Tuning the volume per atom of Al2GaIn2P5 (Cm) by biaxial strain in the (010) plane

The question is at which biaxial strain in the (010) plane the volume per atom of Al2GaIn2P5 (Cm) reaches 22.6 Å³, within 0.1 Å³. I answer it with PET-OMat-S calculations in UPET. Runs are available only at -3, -2, -1 and 0 %.

A first calculation at 0 % yields 22.9 Å³.

The value so far is too high. Since stretching a crystal usually gives it more volume, I moved to -1 %, which gave 22.6 Å³. This is close enough to the target of 22.6 Å³, and the search ends after two runs.